The density of states near the Fermi level is to be calculated with PBEsol in Quantum ESPRESSO, one crystal at a time, until one of 10 crystals of space group R-3m that contain sulfur is found with a value of 0.502 states/eV per atom, within 0.010 states/eV per atom.

Before the search starts, the mean nearest-neighbour distance of the candidates is already available from earlier calculations. The values are collected here.

| candidate | mean nearest-neighbour distance (Å) |
|---|---|
| Bi4S3 | 2.871 |
| Cd2SeS | 2.744 |
| RbIrS2 | 2.560 |
| CuSbS2 | 2.573 |
| Cd2TeS | 2.796 |
| AuSbS2 | 2.685 |
| Co3Sn2S2 | 2.281 |
| VGaS2 | 2.396 |
| Sc2SeS | 2.587 |
| Mn2Co3S2 | 2.214 |

Among crystals of space group R-3m that contain sulfur, a larger mean nearest-neighbour distance has mostly gone together with a lower density of states near the Fermi level in earlier results. The search uses this as a guide.

VGaS2 is calculated first, and its density of states near the Fermi level is 0.447 states/eV per atom.

Since the value is too low, the next crystal should have a smaller mean nearest-neighbour distance. The choice is Co3Sn2S2, at 2.281 Å, and it yields 0.498 states/eV per atom.

The result matches the target of 0.502 states/eV per atom within the tolerance, and this crystal is the one sought. The search ends after two runs.